Among 8 crystals that contain germanium, we look for one whose minimum direct gap lies within 0.200 eV of 5.044 eV. The calculations use the unnamed code at the DD-r2SCANH level, one candidate at a time. The crystal structures were relaxed beforehand with r2SCAN. The candidates, with their known values of mean atomic mass, are as follows.

| candidate | mean atomic mass (u) |
|---|---|
| GeSe2 (I-42d) | 76.86 |
| Mg2GeSnO6 (C2/m) | 33.59 |
| La2MgGeO6 (R-3) | 47.07 |
| ZnCu2GeS4 (I-4) | 49.17 |
| Hf3GeO8 (Immm) | 61.34 |
| Ca2SiGeO6 (Fm-3m) | 27.69 |
| Mg2SiGeO6 (C2/m) | 24.53 |
| Mg2TiGeO6 (C2/m) | 26.51 |

Earlier results for crystals that contain germanium show that those with a higher mean atomic mass mostly have a smaller minimum direct gap, and this guides the choice of the next candidate.

For the first candidate, GeSe2, the result is 3.093 eV. Too low. The next choice is Hf3GeO8, whose mean atomic mass of 61.34 u is lower, and it yields 4.971 eV. As this falls within the tolerance, the search ends with this crystal after two runs.